# Screening point defects in crystals that contain indium for a target change in volume per atom

The target is a change in volume per atom of -0.9 %, within 0.1 %, among 11 point defects in crystals that contain indium. The change in volume per atom is obtained for one candidate at a time from GFN1-xTB calculations in tblite.

For each candidate, the distance to the site's neighbours has been obtained in earlier calculations. These values are as follows.

| candidate | crystal structure | defect | mean distance to neighbours (Å) |
|---|---|---|---|
| AlGaInP3 | P3m1 | Cd-doped, cell of 36 atoms | 2.732 |
| In5AsP4 | I-4m2 | 20% Cd | 2.678 |
| GaInAsP | P3m1 | 12.5% Hg | 2.570 |
| In6AsP5 | C222 | Zn-doped, cell of 24 atoms | 2.520 |
| In5As4P | R3m | Sb-doped, cell of 30 atoms | 2.793 |
| Al4In3As3P4 | R3m | Se-doped, cell of 42 atoms | 2.485 |
| GaIn4As3P2 | R3m | 25% Te | 2.864 |
| Al2In3As4P | R3m | Se-doped, cell of 30 atoms | 2.486 |
| In4As3P | P-4m2 | Be-doped, cell of 32 atoms | 2.256 |
| InAs | zinc blende | Re-doped, cell of 32 atoms | 2.355 |
| In2AsP | P3m1 | Ge-doped, cell of 36 atoms | 2.407 |

Within point defects in crystals that contain indium, earlier results show a larger change in volume per atom mostly accompanying a larger distance to the site's neighbours, which guides the selection. The first crystal calculated is Sb-doped In5As4P, with the result 0.9 %. With the value too high, GaInAsP with 12.5% Hg is chosen next for its smaller distance to the site's neighbours of 2.570 Å. Its result is -0.1 %. A straight line through the last two results puts the target at a distance to the site's neighbours of about 2.392 Å. Ge-doped In2AsP comes nearest among those left, at 2.407 Å. It gives -0.9 %. The search is complete, since this crystal meets the target, -0.9 %.